Which of 12 crystals that contain aluminium has an elastic constant C11 of 343.05 GPa, to within 10.00 GPa? I answer it with PET-OMat-S in UPET 0.3.1, one candidate after another. Earlier calculations give the formation energy for each candidate, listed below.

| candidate | structure | formation energy (eV/atom) |
|---|---|---|
| Al5Cu | R-3c | 0.009 |
| TaAlCoIr | P4mm | −0.594 |
| AlCuPt | I4mm | −0.579 |
| HfAl | P4/mmm | −0.352 |
| Al2GaBN4 | I-42m | −1.023 |
| Al3NiAg2 | P4/mmm | −0.232 |
| Al2In3P4N | R3m | −0.251 |
| AlGa5Sb6 | P31m | −0.138 |
| YAlN2 | R-3m | −1.300 |
| AlGa5Sb6 | R3 | −0.137 |
| Al2B2P3N | P3m1 | −0.439 |
| MnAlNiPd | P4mm | −0.455 |

For crystals that contain aluminium, earlier results show the elastic constant C11 mostly falling as the formation energy rises. I use this to pick the next candidate. MnAlNiPd goes first, at 174.55 GPa. Since the result lies below the target, I pick Al2GaBN4, whose formation energy is lower at −1.023 eV/atom. It gives 343.90 GPa. That is within the tolerance, so this is the crystal the search was for.